### Which pressure gives HfTiMo2 (P2/m) the lattice parameter a we want

What pressure puts the lattice parameter a of HfTiMo2 (P2/m) at 2.868 Å? Within 0.002 Å is good enough. We try settings one by one with PBEsol in VASP 6.6.1. We can't pick any setting we like. We can run at 0, 1.5, 3, 4.5 and 6 GPa, and only there.

We start at 0 GPa. That gives 2.875 Å.

So far the value is too high. We know that pressure usually shortens the lattice parameters. So the next setting is 1.5 GPa. It gives 2.867 Å. Close enough to 2.868 Å. We can stop.